Which of 8 crystals of space group C2/m has a bulk modulus of 239 GPa, within 8 GPa? To find out, we calculate the bulk modulus for one candidate after another with SevenNet-0 in SevenNet.

The table below collects the volume per atom for every candidate, taken from earlier calculations.

```
candidate,volume per atom (Å³)
Co3NiIr2,12.16
NiBi2,23.94
Ba2Na4SrCaBi4,34.32
ZrTa2Ga9,16.61
Zr4CN3,12.52
Ti4CN3,9.72
AlInCu2O4,12.27
Hf4CN3,11.89
```

Since earlier results for crystals of space group C2/m show that those with a larger volume per atom mostly have a lower bulk modulus, we let the volume per atom guide which candidate comes next. A first calculation for AlInCu2O4 gives a bulk modulus of 140 GPa. Below target. A candidate with a smaller volume per atom is taken: Ti4CN3, volume per atom = 9.72 Å³, giving 280 GPa. Drawing a straight line through the two latest results suggests a volume per atom of roughly 10.47 Å³. The closest remaining crystal is Hf4CN3, at 11.89 Å³, which yields 255 GPa. The target lies below this value. The next crystal should have a larger volume per atom, and Co3NiIr2, at 12.16 Å³, is chosen. Its result is 234 GPa. With this result the search is complete, as this crystal is the one we set out to find.